# Search over biaxial strain in the (001) plane for a chosen mean nearest-neighbour distance of Al2GaInAs3P (Pm)

This search sought the biaxial strain in the (001) plane giving Al2GaInAs3P (Pm) a mean nearest-neighbour distance of 2.4197 Å, within 0.0006 Å. All runs used PET-OMAD-S+D3(BJ) with UPET. Runs were possible only at 0, +0.5, +1 and +1.5 %.

The first run, at +0.5 %, gave 2.4157 Å.

The last value came out too low. As stretching a crystal usually moves its atoms apart, the appropriate side was clear, and +1 % produced 2.4194 Å. As this lay within the tolerance, the search stopped here, having used two runs.